**A wanted formation energy among crystals of space group P-62m that contain sulfur: search notes**

Among 9 crystals of space group P-62m that contain sulfur, I want the one whose formation energy comes to -0.80 eV/atom within 0.02 eV/atom. The formation energy is calculated with PET-MAD-S 1.6 in UPET 0.3.1, candidate by candidate. The mean nearest-neighbour distance of every candidate is known from earlier calculations. I list them here.

```
candidate  mean nearest-neighbour distance (Å)
CaMgCuS3                                  2.38
K5AgS3                                    2.88
K4GeCS6                                   2.34
V3Cu2TeS6                                 2.33
NaS                                       2.50
V3Ag2TeS6                                 2.40
Na2V3TeS6                                 2.45
Hf3P2S3                                   2.56
V3Au2TeS6                                 2.37
```

My choice follows earlier results for crystals of space group P-62m that contain sulfur, in which a larger mean nearest-neighbour distance mostly came with a lower formation energy.

Run 1 is V3Ag2TeS6, giving -0.86 eV/atom. Too low, so next a crystal with a smaller mean nearest-neighbour distance: V3Cu2TeS6, at 2.33 Å. It gives -0.79 eV/atom. That is the one. I stop here.